One candidate at a time, the electron affinity of 10 films that contain zinc is calculated with PBE in CP2K until one comes to 3.87 eV within 0.04 eV. The mean nearest-neighbour distance of each candidate, from earlier calculations, is listed below.

| candidate | crystal structure | film | mean nearest-neighbour distance (Å) |
|---|---|---|---|
| ZnCdSnO4(010) | – | 10 Å, Zn at the surface | 2.06 |
| ZnHgS2(11-20) | P3m1 | 7.9 Å | 2.37 |
| ZnO(001) | rock salt | 8.5 Å | 2.16 |
| ZnCdSeS(11-20) | P3m1 | 6.2 Å | 2.40 |
| BaZn2As2(101) | – | 12 Å, As at the surface | 2.69 |
| ZnSnAsP(11-20) | R3m | 4.1 Å | 2.45 |
| ZnCdTeSe(11-20) | R3m | 4.3 Å | 2.52 |
| ZnSe(110) | zinc blende | 4.1 Å | 2.40 |
| HgZnTe2(11-20) | P3m1 | 9.0 Å | 2.70 |
| Ba3Zn6As4P2(101) | – | 12 Å, P at the surface | 2.64 |

Among films that contain zinc, a larger mean nearest-neighbour distance has mostly gone with a smaller electron affinity in earlier results. The choice follows this.

Candidate one is ZnCdSeS(11-20): 3.98 eV. Above target. Next is ZnSnAsP(11-20), whose mean nearest-neighbour distance is larger, at 2.45 Å. It returns 4.28 eV. The rule of thumb fails for ZnSnAsP(11-20), whose result lies further from the target. The mean nearest-neighbour distance is not the only factor. The search goes on. As the value is above the target, Ba3Zn6As4P2(101) is chosen next for its larger mean nearest-neighbour distance of 2.64 Å. It yields 3.84 eV. That matches the target of 3.87 eV within the tolerance, so this is the crystal looked for, found after three runs.